Among 11 crystals of space group R-3m, one with a volume per atom of 18.64 Å³ (tolerance 0.30 Å³) is sought. The volume per atom is calculated candidate by candidate using PET-MAD-S 1.6 in UPET 0.3.1. Each candidate's mean atomic mass is available beforehand and is given in the table.

| candidate | mean atomic mass (u) |
|---|---|
| Zr2Nb3N5 | 53 |
| ZnAu | 131 |
| ZrTiO4 | 34 |
| Ag2BrF | 79 |
| Sr3V2O8 | 38 |
| Sc4C3 | 31 |
| RbScO2 | 41 |
| Sc2AlInN4 | 36 |
| Li2VCo3O8 | 26 |
| Li7Au2N3 | 40 |
| Ga | 70 |

For crystals of space group R-3m, previous results suggest that the volume per atom is mostly larger when the mean atomic mass is higher, and the candidates are chosen with this in mind.

Sc2AlInN4 is tried first and gives 10.86 Å³. The result falls short of the target, so a crystal with a higher mean atomic mass is needed. Ag2BrF, with 79 u, gives 18.75 Å³. With 18.75 Å³, Ag2BrF meets the target of 18.64 Å³. This required two runs in all.